Which of 11 crystals of space group I-42m that contain oxygen has a density of 6.812 g/cm³, within 0.090 g/cm³? The density is calculated for one candidate at a time with r2SCAN in the unnamed plane-wave code. Known values of mean atomic mass for the candidates are as follows.

```
candidate	mean atomic mass (u)
SrCaTa2O6	58.6
Ta3NbGa4O16	48.8
Ga4CN2O	41.9
BaCaZr2O6	45.6
VCu3O4	38.2
MgZn3O4	35.6
Zr3GeO8	39.5
BaZr2PbO6	62.3
Na3VO4	23.0
SrZr2PbO6	57.3
CaZr2PbO6	52.6
```

Among crystals of space group I-42m that contain oxygen, a higher mean atomic mass has mostly gone with a higher density in earlier results. The choice of candidates follows this rule.

The first calculation, of SrCaTa2O6, yields 7.645 g/cm³. To lower the result, CaZr2PbO6, with a lower mean atomic mass of 52.6 u, is calculated next: 6.415 g/cm³. From the last two results, a linear estimate gives a mean atomic mass of about 54.5 u. The closest candidate left is SrZr2PbO6 (57.3 u), which gives 6.786 g/cm³. This meets the target of 6.812 g/cm³ within the tolerance, so the crystal is the one looked for.